## Search among crystals with the cubic perovskite structure for a target maximum zone-centre phonon frequency without LO shift

Using LAK in VASP, we calculate the maximum zone-centre phonon frequency without LO shift of 9 crystals with the cubic perovskite structure one by one until one reaches 206.08 cm⁻¹ within 9.00 cm⁻¹. Known bulk modulus of the candidates, from earlier calculations:

\begin{tabular}{lr}
\hline
candidate & bulk modulus (GPa) \\
\hline
PbZrO3 & 164 \\
SnPbO3 & 168 \\
TiGeO3 & 187 \\
SrTiO3 & 179 \\
SrHfO3 & 177 \\
SrHfS3 & 82 \\
SrHfSe3 & 67 \\
HfPbO3 & 177 \\
SrZrO3 & 163 \\
\hline
\end{tabular}

In earlier results for crystals with the cubic perovskite structure, the maximum zone-centre phonon frequency without LO shift is mostly higher where the bulk modulus is higher. This is used to pick candidates.

The first candidate is SrHfO3, with a maximum zone-centre phonon frequency without LO shift of 576.62 cm⁻¹.

Since the value is too high, we pick SrHfSe3, whose bulk modulus is lower at 67 GPa. The result is 211.67 cm⁻¹.

With the target, 206.08 cm⁻¹, met, this is the crystal sought. The search ends after two runs.